Finding the thickness of a film with (001) faces that gives BaSi (Cmcm) a chosen work function

For BaSi (Cmcm), the question is which thickness of a film with (001) faces gives a work function of 1.901 eV within 0.010 eV. It is answered with PBE calculations, run in SIESTA 5.4.2. Runs are possible at 6.2, 8.3, 10.4 and 12.5 Å, and not at any setting in between.

At 8.3 Å, the first run yields 2.068 eV.

This lies above the target. To see which way the value moves, a second run is made at 12.5 Å, which gives 1.903 eV.

This is close enough to the target to fall within the tolerance, and the search finishes with two runs.